**Finding the thickness of a hydrogen-capped film with (110) faces that gives GeSn (zinc blende) the wanted electron affinity**

Goal: the thickness of a hydrogen-capped film with (110) faces that brings the electron affinity of GeSn (zinc blende) to 3.85 eV, within 0.03 eV. Each run is a calculation with PBEsol in SIESTA. All structures had first been relaxed using PBE. The calculations can be set up at 4.4, 6.6, 8.8 and 11 Å, and at no other settings.

The run at 6.6 Å comes out at 3.65 eV. That is too low. With one run it is not yet clear which way to go, so a second run is made at 11 Å. It gives 4.06 eV. The target lies between the results at 6.6 Å and 11 Å, so the next run is at 8.8 Å, between them. It gives 3.86 eV. The result is within the tolerance, so no further runs are needed. The search took three runs in total.

Below is the full list of these runs, in the order in which they were run.

```
thickness (Å)  electron affinity (eV)
6.6                              3.65
11                               4.06
8.8                              3.86
```